Among 9 crystals that contain zinc, one was sought whose maximum zone-centre phonon frequency without LO shift came to 236.25 cm⁻¹, to within 0.60 cm⁻¹. The candidates were calculated one by one with bond-order, using LAMMPS. Values of the bulk modulus, known for each candidate from earlier work, are given in the table below.

```
candidate	structure	bulk modulus (GPa)
Zn2CdTe3	C222_1	47.87
Zn4CdTe5	R3m	50.20
ZnCdTe2	P-4m2	45.30
ZnTe	wurtzite	58.80
ZnTe	zinc blende	58.33
ZnCdTe2	R3m	45.26
ZnCd2Te3	Cmc2_1	42.83
ZnCd4Te5	Imm2	40.16
ZnCdTe2	P3m1	45.27
```

Previous results had indicated that, among crystals that contain zinc, a higher bulk modulus usually meant a higher maximum zone-centre phonon frequency without LO shift, and candidates were chosen with this in view.

The first crystal calculated was ZnCd2Te3. Its maximum zone-centre phonon frequency without LO shift came out at 231.73 cm⁻¹. This was too low, so a crystal with a higher bulk modulus was taken next: Zn2CdTe3, whose bulk modulus was 47.87 GPa. It gave 238.58 cm⁻¹. A straight line through the two most recent results met the target at a bulk modulus of about 46.16 GPa. Since ZnCdTe2 (P-4m2) came nearest with 45.30 GPa, it was taken next and gave 236.46 cm⁻¹. This crystal was therefore the one sought, and the search ended after three runs.